### Biaxial strain in the (0001) plane required for a target volume per atom in Ca5ZnO6 (P-6m2)

Target: a volume per atom of 15.62 Å³ for Ca5ZnO6 (P-6m2), to within 0.05 Å³. Variable: biaxial strain in the (0001) plane. Calculations: PBE, Quantum ESPRESSO 7.5. Calculations are available only at -1.5, 0, +1.5 and +3 %.

Run 1: 0 %, result 15.94 Å³.

The result is too high. The next setting, -1.5 %, was taken on the side indicated by the fact that stretching a crystal usually gives it more volume. It gave 15.62 Å³. This is within the tolerance of the target, and the search ends.